At which share of Ge replaced by Sn the lattice parameter a of Ge (diamond) reaches 6.55 Å, within 0.04 Å, is determined below by a series of PBEsol calculations in VASP. The available runs are restricted to the settings 0, 25, 50, 87.5 and 100 %.

A first calculation at 87.5 % gives 6.44 Å. As the value is too low and its dependence on the setting is not yet known, the next run is placed at 25 %. It gives 5.92 Å. The direction of the last step was wrong. A run at 100 %, on the other side, gives 6.55 Å. The value is within the tolerance of the target, so the search stops here, after three runs in total.

For reference, the complete sequence of runs is tabulated below.

\begin{tabular}{lr}
\hline
share replaced (\%) & a (Å) \\
\hline
87.5 & 6.44 \\
25 & 5.92 \\
100 & 6.55 \\
\hline
\end{tabular}